### Finding a crystal with a given volume per atom among crystals of space group I-42d

Calculations with PET-OMAD-S (UPET) were run on one candidate after the other to find which of 8 crystals of space group I-42d has a volume per atom of 29.77 Å³, with a tolerance of 0.50 Å³. The table that follows gives the mean atomic mass of each candidate, known in advance.

```
candidate  mean atomic mass (u)
SiS2                      30.74
CuSbN2                    53.33
Si3Sn                     50.74
SiO2                      20.03
MgSiSb2                   73.98
BeSnAs2                   69.39
SiSe2                     62.01
MgSiN2                    20.10
```

In earlier results for crystals of space group I-42d, a higher mean atomic mass usually came with a larger volume per atom. Candidates were selected with this in mind.

Calculation starts with Si3Sn, which gives 18.05 Å³. Below target. Next is MgSiSb2, chosen for its higher mean atomic mass (73.98 u), with the result 29.81 Å³. This matches 29.77 Å³ within the tolerance, and the search ends with this crystal.